Which biaxial strain in the (001) plane yields the wanted mean nearest-neighbour distance for Ga2InAs2P (Imm2)

At what biaxial strain in the (001) plane does Ga2InAs2P (Imm2) have a mean nearest-neighbour distance of 2.4075 Å, within 0.0010 Å? PET-OMAD-S+D3(BJ) runs in UPET 0.3.1 are used to find out. At -3, -2, -1 and 0 % a run is possible, and at no other setting.

Run one: −1 %, giving 2.4150 Å. Because stretching a crystal usually moves its atoms apart, a value that is too high calls for a move toward −3 %. There the result is 2.3992 Å. From the last two runs, a linear estimate gives roughly −1.9 %. −2 % is the nearest setting on offer, and it yields 2.4071 Å. This lies within the tolerance. Done in three runs.